For ZrHfO4 (Pc), the strain along [010] under uniaxial stress is sought at which the band gap equals 3.84 eV to within 0.01 eV. The calculations employ PBE and were run in VASP. The available settings are limited to -2, -1, 0, +1 and +2 %, and calculations at intermediate values are not possible.

The initial run was made at 0 % and produced 3.89 eV.

To determine the direction of change, given that the value is too high, a second run was made at +2 %. It produced 3.84 eV.

The tolerance is met, and the search is accordingly closed.